The task was to find which of 12 aluminium-doped crystals had a substitution energy of −1.34 eV, within 0.20 eV. The substitution energy was calculated with PBE in the unnamed plane-wave code for one candidate at a time. The following table gives the change in volume per atom of the candidates, which had been calculated earlier.

| candidate | crystal structure | defect | change in volume (%) |
|---|---|---|---|
| ZnSb2O4 | P4_2/mbc | Al-doped, cell of 28 atoms | −5.765 |
| BN | zinc blende | Al-doped, cell of 54 atoms | 2.726 |
| CdHgTeSe | P3m1 | Al-doped, cell of 36 atoms | −0.379 |
| Mg2SiSnO6 | R3 | Al-doped, cell of 40 atoms | 1.288 |
| MoSiC2 | P6_3mc | Al-doped, cell of 32 atoms | 0.889 |
| HgS | P6_3mc | Al-doped, cell of 36 atoms | −0.805 |
| Sc3InN4 | C2/m | Al-doped, cell of 48 atoms | −1.494 |
| WMoSi2Ge2 | Cmmm | Al-doped, cell of 36 atoms | −0.132 |
| TaSiC2 | P3m1 | Al-doped, cell of 48 atoms | 0.589 |
| Si7Ge2C | Cm | Al-doped, cell of 40 atoms | 0.237 |
| MgHgS2 | P-4m2 | Al-doped, cell of 32 atoms | −0.592 |
| Na2CoSnO4 | C2/m | Al-doped, cell of 32 atoms | −0.773 |

Earlier results showed a trend for aluminium-doped crystals: those with a larger change in volume per atom mostly had a higher substitution energy. This guided which candidate was tried. I started with Al-doped WMoSi2Ge2, which gave −0.63 eV. Since the result was above the target, I moved to a smaller change in volume per atom and took Al-doped Na2CoSnO4 (−0.773 %). This gave −4.28 eV. A linear estimate based on the last two results gave a change in volume per atom of about −0.257 %. The closest remaining candidate, Al-doped CdHgTeSe at −0.379 %, gave −0.19 eV. To bring the value down, a candidate with a smaller change in volume per atom was needed. The choice was Al-doped MgHgS2, at −0.592 %, and its result was −1.41 eV. Since this was close enough to −1.34 eV, this crystal was the one looked for and the search ended after four runs.